### Searching among crystals of space group P-62m for a target Debye temperature

Out of 14 crystals of space group P-62m, we wanted the one whose Debye temperature is 576 K, give or take 10 K. Each candidate was calculated in turn with MACE-MPA-0, using MACE.

The table below lists the mean nearest-neighbour distance for each candidate, as known from earlier calculations.

```
candidate    mean nearest-neighbour distance (Å)
ThInIr                                    2.9115
FeMoB                                     2.2309
Ti3Ni3Si2Ge                               2.4308
Ni6SiGe2                                  2.3691
Pd6SiGe2                                  2.5198
MnPdSi                                    2.4909
TaMo2N3                                   2.1971
Pt6SiGe2                                  2.4963
CoMoGe                                    2.4298
Zr3Al3Cu2Rh                               2.6270
TaPdSi                                    2.4977
ZrMoSi                                    2.6370
PdWGe                                     2.5262
Sc6VTe2                                   2.8771
```

A helpful pattern from earlier work on crystals of space group P-62m is that those with a larger mean nearest-neighbour distance mostly have a lower Debye temperature. We can use that to decide which candidate to try.

The search begins with Pt6SiGe2. Its Debye temperature is 194 K. Since the value falls short, the next candidate is TaMo2N3, whose mean nearest-neighbour distance of 2.1971 Å is smaller. The result is 599 K. From a linear estimate based on the last two results, a mean nearest-neighbour distance of about 2.2141 Å is needed. Among the remaining crystals FeMoB, at 2.2309 Å, is nearest to that. It gives 572 K. This is close enough to the target of 576 K, so the search ends here, after three runs.